The target was a density of 4.46 g/cm³ for AlGa2As3 (Imm2), with a tolerance of 0.01 g/cm³, and the setting to find was the biaxial strain in the (001) plane. All runs used PBE in CP2K. The set of settings open to calculation was -1.5, -0.75, 0, +0.75 and +1.5 %, and nothing else.

At -1.5 %, the first result was 4.61 g/cm³. With the result too high, I used the fact that stretching a crystal usually lowers its density to pick the side of the next step. -0.75 % gave 4.57 g/cm³. A straight line through the last two runs reached the target at about +1.31 %. The nearest available setting was +1.5 %, which gave 4.46 g/cm³. The result was within the tolerance, which ended the search after three runs.